Calculations with HSE06@PBE in GPAW, made for one candidate at a time, are used to identify which of 12 crystals that contain tin has a minimum direct gap of 3.301 eV, within 0.100 eV. The calculations start from structures previously relaxed with LDA.

The table below gives the mean atomic mass of each candidate, which is available in advance.

| candidate | mean atomic mass (u) |
|---|---|
| SnS2 (I-42d) | 60.9 |
| SnPbO3 (cubic perovskite) | 74.8 |
| Cs2SnPbI6 (P4/m) | 135.3 |
| BaSnS2 (P2_1/c) | 80.0 |
| SiSnPbO6 (P2) | 50.0 |
| GeSnTe2 (Cm) | 111.6 |
| ZrSnPb2O6 (P4mm) | 72.0 |
| K2WSnF12 (Cmmm) | 38.0 |
| Sr2ZrSnS2O4 (I4/m) | 51.3 |
| ZrSnS4 (Imma) | 56.4 |
| RbKSn2O3 (R-3m) | 58.6 |
| SnO2 (P3_121) | 50.2 |

For crystals that contain tin, earlier results indicate that the minimum direct gap is mostly smaller where the mean atomic mass is higher. This trend guides the choice.

The first candidate is BaSnS2, with a calculated minimum direct gap of 2.462 eV.

A lower mean atomic mass is needed after this low result, and SnS2, at 60.9 u, is calculated next, giving 2.580 eV.

Because the last result is too low, SiSnPbO6 is chosen next for its lower mean atomic mass, 50.0 u. It yields 3.370 eV.

The search concludes with SiSnPbO6, whose value of 3.370 eV meets the target.